### The pressure that gives Mg3ZnO4 (P4/mmm) a chosen volume per atom

Runs with PBEsol in VASP 6.6.1 determine the pressure at which Mg3ZnO4 (P4/mmm) has a volume per atom of 8.579 Å³, within 0.040 Å³. Runs are possible at 0, 5, 10 and 20 GPa only.

The initial setting is 5 GPa, and the result is 9.183 Å³. So far the result is too high, and pressure lowers the volume per atom. The next run therefore uses 20 GPa and yields 8.572 Å³. The value falls within the tolerance of the target, which ends the search. Interpolation between the runs places exactly 8.579 Å³ at about 19.83 GPa.